The target is a lattice parameter c of 13.609 Å for Si5GeN8 (R-3m). A deviation of up to 0.008 Å is acceptable. We change the pressure and calculate with PET-OMAD-S in UPET. Only the following settings can be chosen for a run: 0, 3, 6, 9 and 12 GPa.

First we try 6 GPa. We obtain 13.518 Å. The current value is too low. Here the physics helps, since pressure usually shortens the lattice parameters. The next setting is therefore 3 GPa. It gives 13.560 Å. The last two runs define a straight line. That line hits the target near -0.5 GPa. We run at 0 GPa, the nearest setting, and obtain 13.605 Å. We have hit the target within the tolerance. The search is over.